At what share of Sb replaced by Bi would the longitudinal speed of sound of VFeSb (half-Heusler) reach 4.36 km/s, within 0.07 km/s? Calculations with PBEsol in the unnamed plane-wave code were used to find out. Only a fixed set of settings was available for the simulations: 0, 25, 50, 75 and 100 %.

A first calculation at 0 % yielded 5.71 km/s. An extreme setting opened the search and produced a value above the target. The next step therefore went the only way left, to 50 %, where the result was 4.93 km/s.

A straight line through the last two runs reached the target at about 87 %. The nearest available setting was 75 %, which gave 4.55 km/s. That step went the right way but not far enough, so the next run was at 100 %, further on. It gave 4.32 km/s. That was close enough to 4.36 km/s, and the search ended after four runs.